## Uniaxial stress of ZrTaWSi6 (P2) as a function of strain along [010] under uniaxial stress

The aim is the strain along [010] under uniaxial stress at which ZrTaWSi6 (P2) has a uniaxial stress of -5.632 GPa, within 0.500 GPa. Runs with PET-MAD-S 1.6 in UPET 0.3.1 are used to find it. The available settings are limited to -1.5, -0.75, +0.75 and +1.5 %.

At +1.5 %, the first result is 4.804 GPa. It is known that more stretching needs more tensile stress. The value so far being too high, -0.75 % was chosen next and gave -2.728 GPa. A linear estimate points to roughly -1.62 %, so the next run is at the nearest setting, -1.5 %. It gives -5.524 GPa. The target of -5.632 GPa is met within the tolerance, and the search is complete.

Below, each run appears in the order in which it was made.

```
strain (%)	uniaxial stress (GPa)
1.5	4.804
-0.75	-2.728
-1.5	-5.524
```